At which strain along [0001] under uniaxial stress does the density of states near the Fermi level of Ti2InN (P6_3/mmc) come to 0.566 states/eV per atom, within 0.004 states/eV per atom? We determine this with LDA in the unnamed code. Only the settings -1.5, 0, +1.5 and +3 % are open to calculation.

At 0 %, the first run yields 0.556 states/eV per atom. To find the direction from a value that is too low, we add a run at +3 %, which yields 0.478 states/eV per atom. We reverse direction and run at −1.5 %, since the last step leads away from the target. This yields 0.566 states/eV per atom. The result meets the target within the tolerance, and the search stops after three runs.